# Finding the shear strain between [110] and [001] that gives TaNbCo6 (P4/mmm) a chosen mean nearest-neighbour distance

We seek the shear strain between [110] and [001] at which TaNbCo6 (P4/mmm) has a mean nearest-neighbour distance of 2.5681 Å, to within 0.0010 Å. The answer comes from MACE-MPA-0 calculations run in MACE. The accessible settings are limited to 0, +0.75, +1.5 and +2.25 %.

A first run at 0 % gives 2.5806 Å. The first run used an extreme setting, and its value was too high. Only settings on one side therefore remain. The next run uses +1.5 %. It gives 2.5682 Å. This meets the target of 2.5681 Å within the tolerance. Two runs were needed in total.